Among 8 films that contain titanium, a crystal with an electron affinity within 0.080 eV of 3.313 eV is sought. Each candidate is calculated in turn with PBE, using CP2K 2026.2. The structures used here had been relaxed with r2SCAN in a previous step.

The band gap of each candidate, known from earlier calculations, is listed below.

| candidate | crystal structure | film | band gap (eV) |
|---|---|---|---|
| K2TiF6(10-10) | P-3m1 | 19.8 Å | 4.9 |
| Zr2HfTiO8(010) | Cmmm | 10.3 Å | 1.6 |
| Li2TiF6(001) | P4_2/mnm | 18.1 Å | 4.6 |
| TiSiO4(100) | C2/m | 13.3 Å | 1.4 |
| MgTiO3(001) | C2/m | 12.7 Å | 2.9 |
| ZrTiO4(100) | Pmma | 9.7 Å | 2.2 |
| MgTi2O5(001) | Cmcm | 5.0 Å | 2.7 |
| TiGeO4(010) | Cmmm | 9.8 Å | 0.8 |

Among films that contain titanium, a larger band gap has mostly gone with a smaller electron affinity in earlier results, and the search uses this as a guide.

We start with TiSiO4(100), which gives 4.392 eV. This is too high, so a crystal with a larger band gap is next: MgTi2O5(001), with a band gap of 2.7 eV. It gives 3.300 eV. This crystal meets the target of 3.313 eV within the tolerance, and the search stops.